We calculate the band gap of 15 crystals of two elements with HSE03 in VASP 6.6.1, one candidate at a time, until one comes within 0.20 eV of 1.86 eV. We started from structures that had been relaxed with PBEsol. The following table gives the mean atomic mass of each candidate, known before the search starts.

```
candidate    structure  mean atomic mass (u)
SnO2          P4_2/nmc                  50.2
Ga2O3             R-3c                  37.5
CaC2               P-1                  21.4
MgO        zinc blende                  20.2
AlAs       zinc blende                  51.0
FeCu            P4/mmm                  59.7
SiSe2            I-42d                  62.0
PtSe            P4_2/m                 137.0
SrS          rock salt                  59.8
SiGe       zinc blende                  50.4
Si5Ge             P3m1                  35.5
Ag12W             Im-3                 113.7
SnO2          I4_1/amd                  50.2
Si3N4            I-43d                  20.0
TiO2              Pbca                  26.6
```

Earlier results for crystals of two elements show that those with a higher mean atomic mass mostly have a smaller band gap. This guides which candidate to try next. For TiO2, the first candidate, we get 3.51 eV. Above target. Going to a higher mean atomic mass, we calculate FeCu (59.7 u) and get 0.00 eV. Going by a straight line through the last two points, the target should sit at a mean atomic mass of about 42.2 u. The best match still available is Ga2O3, with 37.5 u. Its result is 4.28 eV. The result is above the target. Next is AlAs, whose mean atomic mass is higher at 51.0 u, and it comes out at 1.95 eV. That matches 1.86 eV within the tolerance, so this crystal is the one, found after four runs.